From a set of 10 crystals of space group R3m, a crystal with a minimum direct gap of 2.8 eV, within 0.1 eV, is to be found. For this, vdW-DF-cx calculations in SIESTA 5.4.2 are carried out on one candidate after another.

The following table lists the candidates with their previously known mean atomic mass.

```
candidate,mean atomic mass (u)
Mg5SeS4,32.87
Zn3Cd5Se7S,83.94
Mg2Zn3Te4Se,83.41
GeSb2Te3Se,111.13
RbK3SeS4,45.55
NaScH2F2,17.99
ScInH2F2,33.30
MgPbS2,73.91
GaAlAs2,61.64
Be3HgTe2S2,68.37
```

In earlier results for crystals of space group R3m, the mean atomic masses and minimum direct gaps mostly move in opposite directions: a higher mean atomic mass goes with a smaller minimum direct gap. The search draws on this.

1. The first crystal taken up is Mg2Zn3Te4Se, and its minimum direct gap is found to be 0.8 eV.
2. Because the result lies below the target, the choice falls on a crystal with a lower mean atomic mass, namely NaScH2F2 (17.99 u). The calculated value is 3.4 eV.
3. Joining the last two results by a straight line places the target near a mean atomic mass of 33.09 u. Among the candidates left, ScInH2F2 (33.30 u) is the closest, and its calculation yields 1.5 eV.
4. A linear estimate through the last two points indicates a mean atomic mass of about 22.82 u for the target. The remaining candidate nearest to this is Mg5SeS4, at 32.87 u, which gives 2.8 eV.

This lies within the tolerance, and the crystal is accordingly the one being looked for.